A crystal with an effective electron mass of 0.373 mₑ (tolerance 0.010 mₑ) is sought among 10 crystals that contain magnesium. Each candidate is calculated in turn, using PBEsol in SIESTA 5.4.2.

The table below lists the band gap for each candidate, as obtained in earlier calculations.

```
candidate     structure  band gap (eV)
RbKMg2F6         P4/mmm            7.1
Mg2GaAgS4        Pmn2_1            2.2
Li4Mg4BiAs3       P-43m            0.7
Mg2CdHgTe4           Cm            1.1
MgCd3Se2S2         Cmm2            1.3
MgZnSn2O6            R3            1.7
Mg6Cd2Se3S5        P3m1            1.5
Mg3Br4F2         I4/mmm            3.3
Mg2Zn3Te3Se2        R3m            0.8
BaMg2Hg3O6         C2/m            1.9
```

In earlier results for crystals that contain magnesium, the effective electron mass is mostly larger where the band gap is larger. This was taken as a guide for the search among crystals that contain magnesium. Mg6Cd2Se3S5 is calculated first: 0.205 mₑ. To raise the value, Mg3Br4F2 is calculated (band gap 3.3 eV, larger): 0.368 mₑ. The crystal sought is therefore this one. No further candidates were examined.